Determination of the biaxial strain in the (100) plane at which Al8Te2Se3S3 (Cm) attains a specified density

The aim is to find the biaxial strain in the (100) plane at which Al8Te2Se3S3 (Cm) has a density of 3.301 g/cm³, to within 0.005 g/cm³. Calculations were performed with r2SCAN+D3(BJ) using VASP. The search is restricted to the computed settings, namely -2.25, -1.5, -0.75 and 0 %.

The first run, at -1.5 %, gives 3.369 g/cm³. As stretching a crystal usually lowers its density, and the value obtained so far was too high, the search continued with 0 %. The result was 3.300 g/cm³. With this result the target of 3.301 g/cm³ is met within the tolerance, and the search ends.